For MgZnO2 (P3m1) we seek the pressure that brings its volume per atom to 10.223 Å³, allowing a tolerance of 0.080 Å³. The calculations are run with PBEsol in VASP 6.6.1. Only the settings 0, 4, 8 and 16 GPa can be computed. Intermediate values are not available.

Starting at 0 GPa, the result is 11.856 Å³. Our value is too high at this stage. Since pressure lowers the volume per atom, the next setting to try is 8 GPa, and it gives 11.227 Å³. From a linear estimate, about 20.8 GPa should hit the target. The closest available setting is 16 GPa, and its result is 10.218 Å³. That result is close enough to the target of 10.223 Å³, and the search ends after three runs.